Which strain along [001] under uniaxial stress puts the maximum zone-centre phonon frequency without LO shift of SrS (rock salt) where I want it

I am searching for the strain along [001] under uniaxial stress that brings the maximum zone-centre phonon frequency without LO shift of SrS (rock salt) to 189.34 cm⁻¹, within 0.40 cm⁻¹. Each run is a PBEsol calculation in ABINIT 10.8.3. Runs are possible at 0, +1, +2 and +3 % and at no other setting.

The first run, at 0 %, gives 181.03 cm⁻¹. My starting point was already at the end of the range, and the result there was too low. That leaves only one direction to go, so the next run was +2 %, which gave 186.73 cm⁻¹.

The linear estimate from the last two runs is about +2.9 %. I used +3 %, the closest setting, and got 189.23 cm⁻¹. +3 % gives 189.23 cm⁻¹ and meets the target of 189.34 cm⁻¹. Total: three runs.